It was to be determined which of 9 crystals of space group R3m that contain phosphorus has a maximum zone-centre phonon frequency without LO shift of 404.43 cm⁻¹ within 5.00 cm⁻¹. Candidates were calculated one after the other using UPET at the PET-OMat-S level. For each candidate, the bulk modulus was determined in earlier calculations. These values are listed in the following table.

| candidate | bulk modulus (GPa) |
|---|---|
| Al5Sb4P | 52.9 |
| BaHfPCl | 40.9 |
| Ga5Sb4P | 47.8 |
| Al5As4P | 70.3 |
| AlGa2In2P5 | 68.4 |
| Al2SbP | 59.5 |
| In7AsP6 | 56.7 |
| In5Sb4P | 39.8 |
| Al3B2P5 | 99.7 |

For crystals of space group R3m that contain phosphorus, it was found earlier that the maximum zone-centre phonon frequency without LO shift is mostly higher where the bulk modulus is higher. This trend is used in selecting candidates.

For Al5As4P, calculated first, the result was 430.33 cm⁻¹. A result above the target was obtained, so AlGa2In2P5 was selected, having a lower bulk modulus of 68.4 GPa. The calculation gave 430.27 cm⁻¹. Since the last result was too high, a candidate with a lower bulk modulus was taken. For In7AsP6 (56.7 GPa), 313.83 cm⁻¹ was obtained. A linear estimate from the last two results indicated a bulk modulus of about 65.8 GPa. The nearest remaining candidate, Al2SbP (59.5 GPa), yielded 404.92 cm⁻¹. This crystal meets the tolerance and is recorded as the result of the search, which required four runs.